# Which pressure gives AgBr (rock salt) the wanted density

At which pressure does the density of AgBr (rock salt) come to 6.2 g/cm³, within 0.1 g/cm³? This was answered with GFN1-xTB calculations in tblite. Runs were possible only at 0, 1.5, 3 and 6 GPa.

The first run, at 3 GPa, gave 6.5 g/cm³. The last value came out too high. As pressure raises the density, the appropriate side was clear, and 1.5 GPa produced 6.4 g/cm³. A straight line through the last two runs reached the target at about -1.5 GPa. The nearest available setting, 0 GPa, gave 6.2 g/cm³. That met the target of 6.2 g/cm³ within the tolerance, which closed the search.